**A search over the shear strain between [110] and [001] for a desired Fermi velocity in TaAg (P4/nmm)**

Calculations with optB88-vdW in SIESTA are used to find the shear strain between [110] and [001] at which the Fermi velocity of TaAg (P4/nmm) matches 4.175 ×10⁵ m/s, with a tolerance of 0.010 ×10⁵ m/s. Runs were possible at 0, +1.5, +3 and +4.5 % only, and the discussion below is confined to these settings.

The first calculation, at +4.5 %, gives 4.143 ×10⁵ m/s.
With the initial run placed at the end of the range and its result lying below the target, every remaining candidate setting lies on a single side. Of these, +1.5 % is taken next, and it gives 4.256 ×10⁵ m/s.
Drawing a straight line through the two most recent results, the target would be met at approximately +3.7 %. The calculation is therefore made at +3 %, the nearest available setting, and gives 4.204 ×10⁵ m/s.
The search ends without a setting that meets the tolerance. The settings +3 % and +4.5 % are adjacent, and their results enclose the target of 4.175 ×10⁵ m/s, but both lie outside the permitted deviation. The closest result is that of +3 %, namely 4.204 ×10⁵ m/s. Interpolating linearly between the two gives an estimate of about +3.7 %.

The runs described above are collected in the table below, in the order in which they were carried out.

| strain (%) | mean Fermi velocity (×10⁵ m/s) |
|---|---|
| 4.5 | 4.143 |
| 1.5 | 4.256 |
| 3 | 4.204 |